The mean nearest-neighbour distance of MnSe (R-3m) is to be brought to 2.6776 Å, within 0.0020 Å, by choosing the biaxial strain in the (0001) plane. The calculations use GPAW with PBE. Calculations can be done at -2, -1, 0, +1 and +2 % and at no other setting.

The first value, obtained at 0 %, is 2.6966 Å. It is known that stretching a crystal usually moves its atoms apart. With the current value too high, the search continues at −2 %, which yields 2.6773 Å. This agrees with 2.6776 Å to within the tolerance, and the search is complete.